**Picking from crystals that contain lithium the crystal closest to a target mean nearest-neighbour distance**

Which of these 16 crystals that contain lithium has a mean nearest-neighbour distance of 1.973 Å, within 0.040 Å? We find out by calculating one candidate after another with r2SCAN+D3(BJ) in GPAW. For each candidate we already have the mean atomic mass:

| candidate | structure | mean atomic mass (u) |
|---|---|---|
| LiI | rock salt | 66.92 |
| NaLi2As | Heusler | 27.95 |
| LiAlO2 | R-3m | 16.48 |
| Li2S | rutile | 15.31 |
| Li2Se | antifluorite | 30.95 |
| Li3As | Fm-3m | 23.94 |
| Li3Ge | Fm-3m | 23.36 |
| LiInS2 | P3m1 | 46.47 |
| LiCuBr2 | P-4m2 | 57.57 |
| RbLiSe | P4/nmm | 57.13 |
| Li4AlGa3C4 | P-43m | 26.00 |
| LiH | rock salt | 3.97 |
| LiBeAs | P4/nmm | 30.29 |
| NaLi2Sb | Heusler | 39.66 |
| Li3BrCl2 | I4/mmm | 28.60 |
| Li2Te | antifluorite | 47.16 |

Among crystals that contain lithium, a higher mean atomic mass has mostly gone with a larger mean nearest-neighbour distance in earlier results, so the search uses that. Starting with Li2Se, we get a mean nearest-neighbour distance of 2.575 Å. Too high. So next a crystal with a lower mean atomic mass: LiH, whose mean atomic mass is 3.97 u. It gives 1.983 Å. That settles it. This crystal is the one looked for.